Problem: find a crystal among 13 crystals of space group C2/m with a maximum zone-centre phonon frequency without LO shift of 458.0 cm⁻¹, within 20.0 cm⁻¹. Method: calculate the maximum zone-centre phonon frequency without LO shift with PET-MAD-S 1.6+D3(BJ) in UPET 0.3.1, candidate by candidate.

From earlier calculations we know the bulk modulus of each candidate. These values are collected below.

| candidate | bulk modulus (GPa) |
|---|---|
| YSc5N6 | 190 |
| Sb4Te5Se | 30 |
| LiBiCl4 | 17 |
| Sb2Te2Se | 31 |
| Bi4Sb2Te9 | 28 |
| Sn3Se2S4 | 37 |
| PtSnSe2S2 | 42 |
| Sr2NbInN4 | 155 |
| Y6AlGaN8 | 170 |
| Bi4Te2Se3S | 34 |
| Nb2Sn3S10 | 35 |
| Li2ScBiS4 | 51 |
| Zr2Hf3S10 | 38 |

The choice is guided by earlier results for crystals of space group C2/m, in which a higher bulk modulus mostly comes with a higher maximum zone-centre phonon frequency without LO shift.

For the first candidate, Sb2Te2Se, the calculation gives 190.6 cm⁻¹.

Too low. A higher bulk modulus should help, so the next candidate is Sr2NbInN4, with a bulk modulus of 155 GPa. It gives 639.0 cm⁻¹.

The result is above the target. We therefore turn to a crystal with a lower bulk modulus, namely Li2ScBiS4 (51 GPa), and obtain 325.2 cm⁻¹.

To summarize the outcome: the wanted crystal should have a bulk modulus between 51 GPa and 155 GPa, judging by the results and by the rule used throughout. None of the untried candidates lies there, so the search stops without a match. For reference, the closest value is 325.2 cm⁻¹, found for Li2ScBiS4.